Calculations with PET-OMAD-S in UPET 0.3.1, performed for one candidate at a time, were used to find which of 14 crystals that contain yttrium has a mean nearest-neighbour distance of 2.2236 Å, within 0.0400 Å. The table below lists the known mean atomic mass of each candidate.

| candidate | structure | mean atomic mass (u) |
|---|---|---|
| Y2Al2SiGe | C2/m | 55 |
| Y3In5N8 | Cmm2 | 60 |
| YInN2 | R-3m | 58 |
| YSc4Ga2InN8 | C222 | 40 |
| YSc3Al3In2N9 | P31m | 37 |
| YTaO4 | I4_1/amd | 56 |
| LuYPt2Sb2 | P-4m2 | 150 |
| La3YSe4 | Pm-3m | 103 |
| LaY4N5 | R-3m | 56 |
| YIr | CsCl type | 141 |
| YAlGaN3 | C2/m | 38 |
| YScInN3 | C2/m | 48 |
| YGaN2 | I-42d | 47 |
| YSc4N5 | I4/mmm | 34 |

Earlier results for crystals that contain yttrium show that those with a higher mean atomic mass mostly have a larger mean nearest-neighbour distance, and this trend guided the choice of candidates.

1. Starting with La3YSe4, we obtain a mean nearest-neighbour distance of 2.9725 Å.
2. With the value above the target, we turned to YSc4N5, whose mean atomic mass is lower at 34 u, giving 2.2090 Å.

The search among crystals stopped here, with the sought crystal identified after two runs.